# Search among crystals of space group P-3m1 that contain oxygen for a wanted effective electron mass

Calculations with PBE in GPAW 26.7.0 were run one candidate at a time to find which of 10 crystals of space group P-3m1 that contain oxygen had an effective electron mass of 0.48 mₑ, within 0.03 mₑ. Before these calculations, the structures were relaxed with PBEsol. We started from the minimum direct gap of the candidates, which earlier calculations had already provided, as given below.

```
candidate   minimum direct gap (eV)
Ba3ZrPb2O9                    1.179
LaYO3                         3.980
ScGa2InO6                     2.328
LuAlO3                        3.183
LuYO3                         4.316
GaInCu2O4                     1.052
YIn2BiO6                      2.302
AlInCu2O4                     1.374
K3NaS2O8                      5.735
LuScO3                        3.980
```

The choice of the next candidate followed earlier results for crystals of space group P-3m1 that contain oxygen, in which a larger minimum direct gap was mostly accompanied by a larger effective electron mass.

First, K3NaS2O8 was calculated, giving an effective electron mass of 0.52 mₑ. That was too high, so a crystal with a smaller minimum direct gap came next: LaYO3, whose minimum direct gap was 3.980 eV. It gave 1.09 mₑ. Against expectation from the rule of thumb, the value for LaYO3 moved away from the target, so other factors besides minimum direct gap played a part. The search was continued. Since the value was too high, the next candidate had a smaller minimum direct gap. This was Ba3ZrPb2O9, with a minimum direct gap of 1.179 eV, and it gave 0.22 mₑ. A linear estimate based on the last two results gave a minimum direct gap of about 2.016 eV. YIn2BiO6, with 2.302 eV, came nearest of the candidates left and gave 0.47 mₑ. This was the crystal in question, found after four runs.